A search over strain along [100] under uniaxial stress for the wanted mean nearest-neighbour distance of Al2Ga3InAs4P2 (P1)

The goal is a mean nearest-neighbour distance of 2.408 Å for Al2Ga3InAs4P2 (P1), within 0.001 Å. We look for the strain along [100] under uniaxial stress that gives it. The runs use GFN1-xTB in tblite 0.8.0. Nothing between the listed points is computed. The available settings are -2, -1, 0, +1 and +2 %.

At 0 %, the first run gives 2.411 Å. Right now we are too high. From physics, stretching a crystal usually moves its atoms apart. So the next run should use -2 %. That run gives 2.404 Å. From a straight line through the last two runs, the target sits at roughly -0.9 %. Running at -1 %, the closest option, gives 2.408 Å. That is close enough to the target. The search took three runs.

This table puts every run from the text in one place. It keeps the order in which they ran.

<table>
<tr><th>strain (%)</th><th>mean nearest-neighbour distance (Å)</th></tr>
<tr><td>0</td><td>2.411</td></tr>
<tr><td>-2</td><td>2.404</td></tr>
<tr><td>-1</td><td>2.408</td></tr>
</table>